Which of 14 crystals of two elements has a longitudinal speed of sound of 4.88 km/s, within 0.20 km/s? The longitudinal speed of sound was calculated with PET-OMat-S+D3(BJ) in UPET, one candidate at a time. Earlier calculations give the following values of volume per atom for the candidates.

```
candidate            volume per atom (Å³)
SrH2 (fluorite)                     16.30
ZnS (zinc blende)                   19.46
GaF3 (R-3c)                         11.93
Mg3P2 (P-3m1)                       18.73
BaSe3 (P4/mbm)                      26.84
ZrO2 (P4_2/nmc)                     11.31
SnO2 (Pa-3)                         11.36
CdTe (zinc blende)                  34.73
SrTe2 (Pa-3)                        39.76
ZnSe (zinc blende)                  22.68
Na2S (antifluorite)                 22.26
SnO2 (Pbcn)                         12.16
ZnTe (wurtzite)                     28.22
MgS (wurtzite)                      22.23
```

Within crystals of two elements, the volume per atom and the longitudinal speed of sound have mostly moved in opposite directions in earlier results: a larger volume per atom, a lower longitudinal speed of sound. That helps decide where to look.

A first calculation for SrTe2 yields a longitudinal speed of sound of 2.57 km/s. That is too low, so a crystal with a smaller volume per atom comes next: ZnTe, with a volume per atom of 28.22 Å³. It gives 3.68 km/s. The last two results, joined by a straight line, suggest a volume per atom of about 15.74 Å³. The nearest candidate still available is SrH2 at 16.30 Å³. It gives 4.94 km/s. The search is finished: this is the crystal that was sought, found after three runs.